Calculations with PET-OMat-S in UPET 0.3.1 are used to find the thickness of a film with (0001) faces that gives WSi2 (P6_422) a surface energy of 1.66 J/m², with a tolerance of 0.01 J/m². Runs are available at 4.4, 6.6, 8.9 and 11.1 Å and at no intermediate or further settings.

The first calculation is done at 11.1 Å and gives 1.62 J/m². The first run used a setting at one end of the available range, and the result was too low. Only settings on one side are therefore left, and 8.9 Å was run next. It gave 1.66 J/m². The result is within the tolerance, which ends the search. In total, two runs were needed.